To find which of 12 crystals that contain zinc reaches a Debye temperature of 323 K (within 5 K), I ran PET-MAD-S 1.6 in UPET 0.3.1 on one candidate after another.

These are the candidates and their mean atomic mass, which I already had.

```json
[
  {"candidate": "Zn3Hg2SeS4 (Imm2)", "mean atomic mass (u)": 80.5},
  {"candidate": "ZnCdAsI (R3m)", "mean atomic mass (u)": 94.9},
  {"candidate": "MgSc4ZnSe8 (F-43m)", "mean atomic mass (u)": 64.4},
  {"candidate": "ZnGeSbP (Pmm2)", "mean atomic mass (u)": 72.7},
  {"candidate": "Na6ZnGa2 (R-3m)", "mean atomic mass (u)": 38.1},
  {"candidate": "ZnSnSbAs (P-4)", "mean atomic mass (u)": 95.2},
  {"candidate": "Zn2Ag3 (R-3m)", "mean atomic mass (u)": 90.9},
  {"candidate": "Zn2Hg2SeS3 (Pmm2)", "mean atomic mass (u)": 88.4},
  {"candidate": "Zn3Be2SeS4 (I-4m2)", "mean atomic mass (u)": 42.1},
  {"candidate": "Mg3ZnSe4 (R-3m)", "mean atomic mass (u)": 56.8},
  {"candidate": "Li5Zn (P-62m)", "mean atomic mass (u)": 16.7},
  {"candidate": "MgZnSe2 (P-6m2)", "mean atomic mass (u)": 61.9}
]
```

Earlier results for crystals that contain zinc suggest that the Debye temperature is mostly lower when the mean atomic mass is higher. That guided my choice.

For ZnCdAsI, my first candidate, the Debye temperature is 164 K. The value is too low, so Na6ZnGa2 is tried next for its lower mean atomic mass of 38.1 u. It gives 213 K. To bring the value up, Li5Zn is chosen for its lower mean atomic mass (16.7 u). Result: 326 K. That matches 323 K, so this is the crystal I was after, found in three runs.